## Choosing the pressure at which MnCdO2 (R-3m) attains a required mean nearest-neighbour distance

This section looks for the pressure at which the mean nearest-neighbour distance of MnCdO2 (R-3m) comes to 2.25 Å (to within 0.01 Å). The calculations use PBE in GPAW 26.7.0. Runs are possible at 0, 5, 10 and 15 GPa and at no other settings.

The search starts at 0 GPa. The result there is 2.27 Å.

The current value is too high. It is known that pressure usually brings the atoms closer together, so the appropriate next step is 10 GPa, for which the value is 2.23 Å.

The last two points, joined by a straight line, reach the target at about 5.0 GPa. The closest available setting, 5 GPa, gives 2.25 Å.

The result falls within the tolerance, so no further runs are needed. In all, three runs were made.